A search among crystals of three elements for a crystal with a given formation energy

Aim of this experiment: find, among 9 crystals of three elements, one with a formation energy of -2.06 eV/atom (tolerance 0.08 eV/atom). Method: PBEsol in Quantum ESPRESSO, one candidate after the other.

Earlier calculations already give the mean nearest-neighbour distance for every candidate. These values are collected in the following table.

| candidate | structure | mean nearest-neighbour distance (Å) |
|---|---|---|
| MgZn3O4 | P-43m | 1.97 |
| NbFeO4 | Cmmm | 1.98 |
| ZrHfN2 | P4/mmm | 2.26 |
| RbLiAu2 | P4/mmm | 2.89 |
| CaIn2Se4 | Aem2 | 2.63 |
| Al4AsP3 | Cm | 2.38 |
| CsCdH3 | cubic perovskite | 2.29 |
| MgPb2Se3 | P-3m1 | 2.91 |
| HfTiO4 | P2/c | 1.94 |

To guide the choice, we rely on a trend seen in earlier results for crystals of three elements: where the mean nearest-neighbour distance is larger, the formation energy is mostly higher as well.

Run 1: Al4AsP3, which gives -0.54 eV/atom.

That is too high, so a crystal with a smaller mean nearest-neighbour distance is next: HfTiO4, with a mean nearest-neighbour distance of 1.94 Å. It gives -3.37 eV/atom.

Since we are below the target, we move to a larger mean nearest-neighbour distance. CsCdH3, at 2.29 Å, gives -0.06 eV/atom.

A straight line through the two latest points gives a mean nearest-neighbour distance of about 2.08 Å. The nearest candidate left is NbFeO4 (1.98 Å), which gives -2.08 eV/atom.

This is within tolerance: NbFeO4, with -2.08 eV/atom (target -2.06 eV/atom, four runs in total).